### Screening of films that contain magnesium for a target band gap

Among 11 films that contain magnesium, a crystal with a band gap of 2.948 eV, within 0.100 eV, was sought. The band gap was calculated for one candidate at a time with PBEsol in VASP 6.6.1. Values of the mean nearest-neighbour distance from earlier calculations are collected below for all candidates.

\begin{tabular}{lrrr}
\hline
candidate & crystal structure & film & mean nearest-neighbour distance (Å) \\
\hline
MgCdHgTe3(010) & Imm2 & 9.2 Å & 2.7626 \\
MgZn2CdTe4(010) & Cm & 4.4 Å & 2.6087 \\
MgZnAg6(100) & – & 8 Å, Zn at the surface & 2.7742 \\
Mg5ZnO6(100) & C2/m & 6.3 Å & 2.0946 \\
MgAl(10-10) & R-3m & 6.1 Å & 2.8542 \\
MgCdAg2(110) & Heusler & 7.0 Å & 2.8337 \\
MgHgTeSe(11-20) & P3m1 & 4.4 Å & 2.5875 \\
Mg3Sc(111) & Cu3Au type & 7.8 Å & 3.1353 \\
Mg3Te2S(11-20) & P3m1 & 6.5 Å & 2.5684 \\
Mg2Zn2SeS3(11-20) & P3m1 & 5.9 Å & 2.3317 \\
MgGeN2(100) & Pna2\_1 & 13.7 Å & 1.8754 \\
\hline
\end{tabular}

The choice of candidates relied on earlier results for films that contain magnesium, in which the band gap is mostly smaller where the mean nearest-neighbour distance is larger. First, MgCdHgTe3(010) was calculated. The result is 1.312 eV. This is below the target, so a crystal with a smaller mean nearest-neighbour distance was chosen next: Mg5ZnO6(100), whose mean nearest-neighbour distance is 2.0946 Å. It gives 3.013 eV. The result matches the target of 2.948 eV within the tolerance, so this is the crystal sought.